Mean nearest-neighbour distance of TaWN2 (Pmm2) and the biaxial strain in the (010) plane required for a given value

At what biaxial strain in the (010) plane does the mean nearest-neighbour distance of TaWN2 (Pmm2) reach 2.192 Å, within 0.001 Å? Calculations with MACE-MPA-0 in MACE are used to answer this. The settings open to calculation are restricted to -0.5, 0, +0.5 and +1 %.

The search begins at 0 %, which gives 2.186 Å. Given that stretching a crystal usually moves its atoms apart, a value that is too low points towards +0.5 %. The run at that setting gives 2.192 Å. That result lies within the tolerance, and the search is complete.